A crystal with a chosen band gap among crystals that contain oxygen

Which of 15 crystals that contain oxygen has a band gap of 4.1 eV, within 0.2 eV? The band gap is calculated for one candidate at a time with PBEsol in CP2K.

For each candidate, the formation energy is already known from previous calculations:

| candidate | structure | formation energy (eV/atom) |
|---|---|---|
| Al2GaInO6 | Cm | −2.344 |
| Zr3HfO8 | Amm2 | −3.561 |
| Ru3WO8 | Cmmm | −1.403 |
| Zr2HfO6 | Immm | −3.554 |
| AlAgO2 | P3m1 | −1.962 |
| AlGaIn2S5O | Cm | −0.883 |
| CaNb2PbO6 | P4/mmm | −2.434 |
| SrCaFePbO6 | F-43m | −1.773 |
| La2LuY3O9 | P3m1 | −3.499 |
| ScTaNbAlO8 | Cm | −3.066 |
| Ba2TaSnO6 | P4/mmm | −2.638 |
| HfTi2WO8 | C2/m | −2.941 |
| MgWO4 | I4_1/amd | −2.344 |
| ScInO3 | R-3 | −2.523 |
| Sr2HfO4 | I4/mmm | −3.307 |

Previous work on crystals that contain oxygen shows that their formation energies and band gaps mostly move in opposite directions, which guides the selection. First comes SrCaFePbO6, whose band gap is 0.0 eV. The last value is too low. A lower formation energy points to Zr3HfO8, at −3.561 eV/atom, which gives 4.1 eV. This result lies within the tolerance, which identifies the crystal being searched for.